Lattice parameter c of MgCd2S3 (P6_3mc) and the pressure required for a given value

The task is to find the pressure at which MgCd2S3 (P6_3mc) has a lattice parameter c of 19.535 Å, to within 0.020 Å. The answer is sought through r2SCAN calculations in GPAW. Results can be obtained at 0, 1.5, 3, 4.5 and 6 GPa and at no other setting.

A first run at 1.5 GPa gives 19.859 Å.

The value so far is too high. Since pressure usually shortens the lattice parameters, the next setting is 4.5 GPa, which gives 19.597 Å.

The previous step moved towards the target without reaching it. Continuing to 6 GPa yields 19.483 Å.

The target of 19.535 Å lies between the results for 4.5 GPa and 6 GPa, which are neighbouring settings, but neither falls within the tolerance. The closer of the two is 6 GPa, at 19.483 Å. A linear interpolation between them reaches the target at about 5.3 GPa.

For reference, the runs are set out below in the order in which they were made.

| pressure (GPa) | c (Å) |
|---|---|
| 1.5 | 19.859 |
| 4.5 | 19.597 |
| 6 | 19.483 |